The search looks for the share of S replaced by Bi that brings the lattice parameter c of Cd3SeS2 (P-3m1) to 9.7074 Å within 0.0090 Å, using MACE-MPA-0 calculations in MACE. Only the settings 0, 5.56, 12.5 and 25 % are available for runs.

At 5.56 %, the first calculation gives 9.7282 Å. The result lies above the target, and a single run gives no direction. The run at 12.5 % gives 9.8052 Å. Wrong direction. Switching to the other side, the run at 0 % gives 9.7057 Å. That is close enough to 9.7074 Å, and no further runs are made.